The task is to find the pressure at which CaZn2Sb2 (P-3m1) has a lattice parameter c of 7.3347 Å, within 0.0080 Å. Calculations with SevenNet-0 in SevenNet provide the answer. You can run the calculation only at 0, 0.5, 1 and 1.5 GPa.

You start at 1.5 GPa and obtain 7.2257 Å.

The current value is too low. From physics we know that pressure usually shortens the lattice parameters, so 1 GPa is the sensible next choice. It yields 7.2753 Å.

From a linear estimate, the target lies at about 0.40 GPa. You run the nearest setting, 0.5 GPa, which gives 7.3320 Å.

This lies within the tolerance, so the search stops.